Which of 10 crystals that contain phosphorus has a maximum zone-centre phonon frequency without LO shift of 344.53 cm⁻¹, within 9.00 cm⁻¹? We calculated the maximum zone-centre phonon frequency without LO shift with MACE-MPA-0+D3(BJ) in MACE 0.3.16, one candidate at a time. The following table gives the bulk modulus of the candidates, taken from earlier calculations.

\begin{tabular}{lr}
\hline
candidate & bulk modulus (GPa) \\
\hline
Al2Ga2Sb3P (Pm) & 62.65 \\
CdAgPO4 (Cmcm) & 105.39 \\
Al4As2PN (I-4) & 108.77 \\
TaNbP2 (Imm2) & 261.36 \\
Ga2In4Sb3P3 (Cm) & 57.25 \\
AlInP2 (P-4m2) & 92.11 \\
In6SbAsP4 (Cm) & 64.71 \\
In8As5P3 (P2) & 63.88 \\
GaIn7As2P6 (Pm) & 69.67 \\
Al4SbAsP2 (R3m) & 86.48 \\
\hline
\end{tabular}

Earlier results for crystals that contain phosphorus show that those with a higher bulk modulus mostly have a higher maximum zone-centre phonon frequency without LO shift. This trend was used to guide the choice among the candidates.

The search started with AlInP2, whose maximum zone-centre phonon frequency without LO shift comes out as 410.99 cm⁻¹. With the value above the target, the search moved to GaIn7As2P6, a crystal with a lower bulk modulus (69.67 GPa), which gives 343.43 cm⁻¹. The result lies within the tolerance, and this crystal is therefore the one sought.